Finding the share of Se replaced by Te at which LiAlSe2 (I-42d) reaches a target volume per atom

The question is at which share of Se replaced by Te the volume per atom of LiAlSe2 (I-42d) reaches 24.849 Å³, within 0.300 Å³. This can be answered with calculations using r2SCAN in the unnamed code. Runs can be set up at 0, 25, 75 and 100 %, but not at any setting other than these.

At 0 % the result is 23.190 Å³.

At an end of the range, the first value was too low. There is nothing further out to try, so the search steps inward to 75 %, where the value is 28.299 Å³.

From a straight line through the two most recent results, the target should be at about 24 %. The run at 25 %, as close as possible to that, gives 24.820 Å³.

That falls within the tolerance around the target, which ends the search.